To find the share of Al replaced by Ag that gives Al (fcc) a lattice parameter a of 4.100 Å (within 0.006 Å), I ran MACE 0.3.16 with MACE-MPA-0 at several settings. The calculations can only be done at 0, 25, 75 and 100 %, so those are the values to pick from.

At 0 %, the result was 4.039 Å. The first run used a setting at one end of the range, and its value was too low. So only settings on one side are left. Next I tried 25 %. It gives 4.056 Å. A straight line through the two latest results hits the target near 90 %. The nearest setting is 100 %, and there the result was 4.162 Å. A linear estimate from the last two runs puts the target near 56 %. I used 75 %, the closest setting available. The result was 4.097 Å. This lies within the tolerance of the target. The search took four runs.

Here are all the runs, in the order I made them.

| share replaced (%) | a (Å) |
|---|---|
| 0 | 4.039 |
| 25 | 4.056 |
| 100 | 4.162 |
| 75 | 4.097 |